Finding the pressure at which Co3IrSi3Ge (R3) reaches a target change in volume per atom

Calculations with PBEsol in VASP were used to determine the pressure at which Co3IrSi3Ge (R3) attains a change in volume per atom of −2.99 %, within 0.10 %. Only the settings 2.5, 5, 7.5 and 10 GPa are accessible in the present set of runs.

We started at 10 GPa, which gives −3.79 %. 5 GPa was tried next, because the first run, made at the end of the range of settings, gave a value that was too low and left candidates on one side only. It gave −2.00 %.

The linear estimate from the last two runs is about 7.8 GPa. Choosing the nearest setting, 7.5 GPa, gives −2.92 %. No further settings were tried, as this value falls within the tolerance. The search thus required three runs.